Calculations with EAM in LAMMPS are used to find the pressure at which AgW3 (P2/m) has a density of 16.525 g/cm³, within 0.020 g/cm³. Runs are available only at the following settings: 0, 2.5, 5 and 7.5 GPa.

The first run, at 0 GPa, gives 16.362 g/cm³. 2.5 GPa is chosen next because the value is too low and pressure raises the density. The calculation returns 16.527 g/cm³. The result matches the target 16.525 g/cm³ within the tolerance, so no further runs are needed.